### Searching crystals of space group R-3m for a wanted density

This search covers 10 crystals of space group R-3m. The target is a density of 6.46 g/cm³, within 0.10 g/cm³. We run PBE+D3 in CP2K for one candidate at a time.

For every candidate, the mean atomic mass is known in advance. Here it is.

```
candidate   mean atomic mass (u)
ZnAl                          46
MgZnO2                        30
Ca2O                          32
NaBiS2                        74
SiC                           20
Sb                           122
Ba2Al2HgO6                    57
As                            75
CdI2                         122
SrCdI2F2                      82
```

Which candidate comes next? For crystals of space group R-3m, earlier results help. A higher mean atomic mass there mostly means a higher density.

1. The search begins with NaBiS2, which gives 5.11 g/cm³.
2. Too low. We move to a higher mean atomic mass and choose Sb, whose mean atomic mass is 122 u. The result is 6.43 g/cm³.

This value is close enough to 6.46 g/cm³. We have found our crystal.